For 13 films with (100) faces that contain oxygen, the task is to find one whose electron affinity equals 6.948 eV within 0.200 eV, by calculating the electron affinity of single candidates in GPAW with LDA. The geometries were taken from an earlier relaxation with PBE.

The table below lists the band gap of the candidates, as determined in earlier calculations.

| candidate | crystal structure | film | band gap (eV) |
|---|---|---|---|
| TiSnPb2O6(100) | I4/m | 11.4 Å | 1.935 |
| NbGaO4(100) | Cmmm | 13.1 Å | 1.103 |
| HfGeO4(100) | I-4m2 | 7.7 Å | 2.496 |
| SnO2(100) | – | 7 Å, O at the surface | 1.480 |
| TiO2(100) | P4_2/mnm | 11.6 Å | 1.981 |
| Li2SO4(100) | P2_1/c | 8.1 Å | 5.790 |
| HfSnO4(100) | Cmmm | 10.3 Å | 0.953 |
| VAlO4(100) | I-4m2 | 5.5 Å | 0.734 |
| Ga2O3(100) | C2/m | 18.2 Å | 1.884 |
| AlGaWO6(100) | P-42_1m | 9.2 Å | 1.302 |
| Mg5CdO6(100) | C2/m | 9.2 Å | 0.883 |
| ZrO2(100) | P4_2/nmc | 9.1 Å | 2.703 |
| ZnO(100) | P4_2/mnm | 11.2 Å | 0.968 |

In earlier results for films with (100) faces that contain oxygen, the band gap and the electron affinity mostly move in opposite directions: a larger band gap goes with a smaller electron affinity. This trend is used in selecting the next candidate.

A first calculation for ZrO2(100) gave an electron affinity of 2.861 eV. To bring the value up, the next pick had a smaller band gap. It was VAlO4(100), whose band gap was 0.734 eV, and the result was 6.955 eV. This crystal reproduces 6.948 eV within the tolerance and is therefore the one that was looked for.